The question is which of 11 crystals of space group P3m1 has a minimum direct gap of 0.19 eV, within 0.04 eV. The minimum direct gap is calculated with rev-vdW-DF2 in CP2K 2026.2, for one candidate at a time. Before these calculations, the structures were relaxed with PBEsol.

The candidates and their known values of mean atomic mass are shown below.

| candidate | mean atomic mass (u) |
|---|---|
| ZnPb2Se3 | 119 |
| ScAlP2 | 33 |
| ZnCd2Se3 | 88 |
| GaAlP2 | 40 |
| AlGa2In3P6 | 58 |
| Zn3TeSeS | 72 |
| TiSi5C6 | 22 |
| HfSiC2 | 58 |
| Mg2Zn3CdO6 | 38 |
| Mg3TeSeS | 52 |
| Si2Ge | 43 |

Earlier results for crystals of space group P3m1 show that those with a higher mean atomic mass mostly have a smaller minimum direct gap. This guides the choice.

1. The first calculation is for TiSi5C6. Its minimum direct gap is 1.37 eV.
2. The result is too high. The next candidate is Zn3TeSeS, with a higher mean atomic mass of 72 u. It gives 0.20 eV.

This crystal is the one sought. The search took two runs.